**Target band gap within crystals that contain titanium**

Which of 11 crystals that contain titanium has a band gap of 2.213 eV within 0.090 eV? Band gap is calculated one candidate at a time with LDA in SIESTA 5.4.2.

Known mean nearest-neighbour distances of the candidates, taken from earlier calculations, are listed below.

```
candidate,structure,mean nearest-neighbour distance (Å)
HfTiAs2Br2,Pm,2.5600
CdTiO3,Pnma,2.0038
ZrTiN2Cl2,Pmm2,2.1853
ZrHfTi2O8,C222,1.9641
TiTaW2,P4/mmm,2.7337
PbTiO3,cubic perovskite,2.1087
TiSb,NiAs type,2.7603
ZrHfTi2N4,Pmmm,2.1725
Ca2TiSiO6,Fm-3m,1.9431
Ti2Mo2CN,I-4m2,2.0117
ZrTiSn2Te8,P2/m,2.8277
```

For crystals that contain titanium, earlier results link a larger mean nearest-neighbour distance mostly to a smaller band gap. The choice of candidates follows this.

Starting with Ca2TiSiO6: band gap 2.497 eV.

The value is above the target, so the next candidate has a larger mean nearest-neighbour distance. This is Ti2Mo2CN (2.0117 Å), which gives 0.000 eV.

Linear estimate: mean nearest-neighbour distance of about 1.9509 Å. Closest remaining candidate ZrHfTi2O8 (1.9641 Å) gives 2.233 eV.

This crystal is the one looked for, and the search ends here.